Question: which of 11 crystals that contain ruthenium has a density of states near the Fermi level of 0.566 states/eV per atom, within 0.020 states/eV per atom? The density of states near the Fermi level is calculated for one candidate at a time with PBEsol in VASP.

Below are the candidates with their mean nearest-neighbour distance, obtained in earlier calculations.

\begin{tabular}{lrr}
\hline
candidate & structure & mean nearest-neighbour distance (Å) \\
\hline
MnRuGe & P6\_3/mmc & 2.479 \\
HfNbRu4Si4 & P4/mmm & 2.461 \\
CoNiRu & Pmm2 & 2.428 \\
Ru3Mo & P-6m2 & 2.654 \\
Ba2RuO4 & I4/mmm & 2.189 \\
RhRu5 & R32 & 2.632 \\
HfTiRu4Si4 & P4/mmm & 2.462 \\
CuRu3 & R-3m & 2.629 \\
RuB2 & Pmmn & 1.929 \\
TiCuRuW & P4mm & 2.584 \\
Ir2RuSi6 & P-3m1 & 2.439 \\
\hline
\end{tabular}

Guided by earlier results for crystals that contain ruthenium, where a larger mean nearest-neighbour distance mostly came with a higher density of states near the Fermi level, the search picks candidates accordingly.

The first candidate is HfTiRu4Si4, and its density of states near the Fermi level comes out as 0.514 states/eV per atom.

Next, TiCuRuW, picked for its larger mean nearest-neighbour distance of 2.584 Å because the last value was too low. It returns 0.704 states/eV per atom.

Linear estimate from the last two results: a mean nearest-neighbour distance of about 2.495 Å. The closest candidate left is MnRuGe, at 2.479 Å, which yields 0.571 states/eV per atom.

That matches the target of 0.566 states/eV per atom, and the search ends after three runs.